PBEsol calculations in VASP, one candidate at a time, seek a longitudinal speed of sound of 7.9 km/s (within 0.2 km/s) among 10 crystals of three elements. Values of volume per atom for the candidates, taken from earlier calculations:

| candidate | structure | volume per atom (Å³) |
|---|---|---|
| ZnCd2S3 | I-4m2 | 22.8 |
| Sc3C2F | P-3m1 | 12.9 |
| Al2SbAs | P3m1 | 26.0 |
| HfTi2C3 | P-3m1 | 10.7 |
| In3AsP2 | P3m1 | 26.3 |
| NaYS2 | R-3m | 22.1 |
| BaAlPb | P-6m2 | 32.5 |
| AlB3As4 | Amm2 | 15.9 |
| La3AlC | Pm-3m | 27.0 |
| LiAsCl6 | R-3 | 22.1 |

Among crystals of three elements, those with a larger volume per atom have mostly had a lower longitudinal speed of sound in earlier results, and the choice of candidates follows this. For LiAsCl6, the first candidate, the longitudinal speed of sound is 3.2 km/s. Since the value is too low, the search moves to a smaller volume per atom: HfTi2C3 (10.7 Å³), giving 7.9 km/s. The value falls inside the tolerance, so the search stops with this crystal.